At which biaxial strain in the (0001) plane does the density of Nb5N6 (P6_3/mcm) come to 7.75 g/cm³, within 0.03 g/cm³? Calculations with PBEsol in Quantum ESPRESSO 7.5 answer this. Only the settings -3, -1.5, 0, +1.5 and +3 % can be run.

Run 1 at 0 %: 7.61 g/cm³. Stretching a crystal usually lowers its density. With the value too low, this points to -3 % as the next setting. Result: 7.93 g/cm³.

From a straight line through the two latest results, the target falls at roughly -1.3 %. The closest available setting is -1.5 %. It yields 7.77 g/cm³. This is within tolerance of the target, and the search ends.

Runs described above, in the order in which they were made:

| strain (%) | density (g/cm³) |
|---|---|
| 0 | 7.61 |
| -3 | 7.93 |
| -1.5 | 7.77 |